Target: mean nearest-neighbour distance of LiZnP (half-Heusler) at 2.7232 Å ± 0.0100 Å. Variable: share of P replaced by Sb. Method PBEsol, program VASP 6.6.1. Runs are available only at 0, 25, 50, 75 and 100 %.

Start at 25 %. Result: 2.5054 Å.

Low by more than the tolerance. Second point at 75 %: 2.5744 Å.

Right direction, not far enough. Next at 100 %: 2.7297 Å.

This is within the tolerance around the target of 2.7232 Å, so the search ends here after three runs.